Screening crystals that contain magnesium for a chosen minimum direct gap

I looked for a crystal among 16 crystals that contain magnesium whose minimum direct gap is 2.604 eV to within 0.100 eV, computing one at a time with PBEsol in VASP.

Previous calculations provide the formation energy for each candidate, listed below.

```
candidate     structure  formation energy (eV/atom)
SrMgHfTiO6         Pmm2                     -3.1410
MgZn5Se6           P3m1                     -0.7475
Mg4ZrHfO8          C2/m                     -3.0945
LaMg2TaN4         I-4m2                     -1.0750
Mg3Se2S            Imm2                     -1.2770
Mg2ZrGeN4            Cm                     -0.6321
Mg3ZnCd4Te8       I-4m2                     -0.5393
MgCd2Se3             Cc                     -0.7761
Mg4ZnO5            R-3m                     -2.5368
Mg3ZnTeSe2S        Amm2                     -0.9438
Mg2ZnHgTe4           Cm                     -0.5259
Ca2Mg4Bi3Sb        P3m1                     -0.6084
MgCdAs2O7            C2                     -1.5907
MgZrAl2O6           R32                     -3.0871
BaMgS2             R-3m                     -1.6634
Mg4ZrSi2SnN8         P1                     -1.0948
```

Among crystals that contain magnesium, those with a higher formation energy have mostly had a smaller minimum direct gap in earlier results. That guides which candidate to try.

MgCd2Se3 goes first and gives a minimum direct gap of 1.143 eV.

Fell short. Next, BaMgS2, whose formation energy is lower at -1.6634 eV/atom, gives 2.523 eV.

That is the one, so no further candidates need to be checked.